# Finding the share of Se replaced by S that gives Cd2TeSe (P3m1) the density we want

The question here is at which share of Se replaced by S the density of Cd2TeSe (P3m1) reaches 5.245 g/cm³, within 0.010 g/cm³. We'll answer it with SevenNet-0 calculations in SevenNet. Keep in mind that the choices are 0, 25, 50, 75 and 100 %. We can't do a run at any other setting.

The first run, at 50 %, gives 5.277 g/cm³. We're over the target. To see which way things go, we try 75 %, and that gives 5.206 g/cm³. We end up between 50 % and 75 %, two adjacent settings whose results straddle 5.245 g/cm³. Neither is close enough. If we pick the nearer, that's 50 % at 5.277 g/cm³, and a straight line between the two results crosses the target at around 61 %.